### Searching lead-doped crystals for a target substitution energy

The target is a substitution energy of 2.0 eV, with a tolerance of 0.1 eV. We compute candidates from 12 lead-doped crystals one after the other, using PET-OMAD-S in UPET.

For each candidate, the change in volume per atom is known from earlier calculations. The table lists these values.

| candidate | crystal structure | defect | change in volume (%) |
|---|---|---|---|
| Ag3Bi | Cu3Au type | Pb-doped, cell of 32 atoms | -0.129 |
| ZrAs | P6_3/mmc | Pb-doped, cell of 32 atoms | 1.500 |
| AlGaSbAs | R3m | Pb-doped, cell of 28 atoms | 2.658 |
| InRh | CsCl type | Pb-doped, cell of 32 atoms | 0.762 |
| AlCuTe2 | I-42d | Pb-doped, cell of 32 atoms | 2.456 |
| InNi | P6/mmm | Pb-doped, cell of 36 atoms | 0.399 |
| Ta6In5 | P6_3/mmc | Pb-doped, cell of 44 atoms | 0.220 |
| SrSi2 | P4_132 | Pb-doped, cell of 24 atoms | 3.689 |
| NaLiTaNbO6 | R3 | Pb-doped, cell of 40 atoms | 2.732 |
| Hf2SiAs3 | P-4m2 | Pb-doped, cell of 24 atoms | 2.651 |
| Al2In2Sb3As | R3m | Pb-doped, cell of 32 atoms | 0.683 |
| Li2CuP | P6_3/mmc | Pb-doped, cell of 32 atoms | 6.339 |

For lead-doped crystals, earlier results link a larger change in volume per atom with a higher substitution energy in most cases. The next choice relies on this. The first candidate is Pb-doped Hf2SiAs3, and its substitution energy comes out as 2.4 eV. The result lies above the target. We move to a smaller change in volume per atom and choose Pb-doped ZrAs (1.500 %), which yields 2.0 eV. That is within the tolerance, so the search has found its crystal.